The density of Ba3AlAs3 (Cmce) should come to 5.18 g/cm³, within 0.02 g/cm³. I search over the biaxial strain in the (001) plane, with PET-OMAD-S+D3(BJ) in UPET 0.3.1. The available settings are 0, +1.5, +3 and +4.5 %, and nothing in between.

At +3 % the result is 4.94 g/cm³. Current result: too low. Because stretching a crystal usually lowers its density, the next setting is +1.5 %. It gives 5.05 g/cm³.

From a straight line through the last two runs: about -0.3 %. Next run at 0 %, the closest I can use. Result: 5.17 g/cm³. That is within the tolerance, so I stop here.